Here's a search through 12 crystals that contain phosphorus for a maximum zone-centre phonon frequency without LO shift of 308.2 cm⁻¹ (tolerance 20.0 cm⁻¹). Each maximum zone-centre phonon frequency without LO shift is a PET-OMAD-S calculation in UPET, done one candidate at a time. The mean atomic mass is already known for every candidate:

```
candidate   structure  mean atomic mass (u)
B5SbAs2P2         R3m                 38.76
Li3PSe2S2        Fmm2                 34.23
GaInSbP3         P3m1                 66.54
K5PS4Cl2         Amm2                 35.47
NaPdPSe4       I4/mcm                 68.04
InP2N3             Cm                 36.46
PtPN3            Amm2                 53.61
AlIn3P4         P-4m2                 61.92
Al2Ga3InP6       P3m1                 46.98
AlIn2AsP2        P3m1                 65.58
In2B3P5          Imm2                 41.69
B5As2P3           R3m                 29.68
```

The earlier results for crystals that contain phosphorus point to a trend: a higher mean atomic mass mostly goes along with a lower maximum zone-centre phonon frequency without LO shift. That's what guides the choice here.

I started with B5SbAs2P2, which gives 775.4 cm⁻¹. Too high. Moving to a higher mean atomic mass, the next candidate is GaInSbP3 (66.54 u), which gives 316.8 cm⁻¹. It's within the tolerance, so this is the one. Total: two runs.